For Al4SbAs3 (Pmm2), we search for the share of Al replaced by Ga that yields a Poisson's ratio of 0.2418, allowing a deviation of 0.0006. Each trial is a calculation with PET-MAD-S 1.6 in UPET. Runs can be made at 0, 25, 50 and 75 %, but not at values in between or beyond these.

Starting at 0 %, we obtain 0.2548.
The first run already used a setting at one end of the available range, and its value came out too high. Only settings on one side of it are therefore left to try, so the search moves on to 25 %, which gives 0.2545.
That step was in the right direction but too small, and a run further along at 75 % yields 0.2421.
This meets the target of 0.2418 within the tolerance, and so the search is finished.

The runs described above are gathered in the table that follows, arranged in the order in which they were performed.

\begin{tabular}{lr}
\hline
share replaced (\%) & Poisson's ratio \\
\hline
0 & 0.2548 \\
25 & 0.2545 \\
75 & 0.2421 \\
\hline
\end{tabular}